Find the share of Sn replaced by Ge that brings the lattice parameter b of Sn2Se3S (single layer) to 6.5890 Å within 0.0200 Å. Calculations use PET-MAD-S 1.6 in UPET. We may carry out runs at 0, 25, 50, 75 and 100 % and at no intermediate or additional settings.

A first calculation at 100 % yields 6.1584 Å.

Since the first run was already at an end of the range and came out too low, all remaining settings lie on one side. 50 % is next and gives 6.4065 Å.

The step was in the correct direction yet fell short, so we move further, to 0 %, and obtain 6.5762 Å.

The result agrees with the target of 6.5890 Å within the tolerance, so no further runs are needed.